### Finding the strain along [1-100] under uniaxial stress that brings MgCdGeSnO6 (R3) to a chosen minimum direct gap

At which strain along [1-100] under uniaxial stress does the minimum direct gap of MgCdGeSnO6 (R3) reach 1.580 eV, within 0.005 eV? Calculations with PBEsol in the unnamed plane-wave code answer this. We can compute the crystal only at -2, -1, 0, +1 and +2 %.

The first run, at +1 %, gives 1.616 eV.

Too high. To find the direction, we add a run at −1 % and obtain 1.663 eV.

A linear estimate places the target around +2.5 %. We take the nearest setting, +2 %, and obtain 1.579 eV.

That meets the target of 1.580 eV within the tolerance, so no further runs are needed.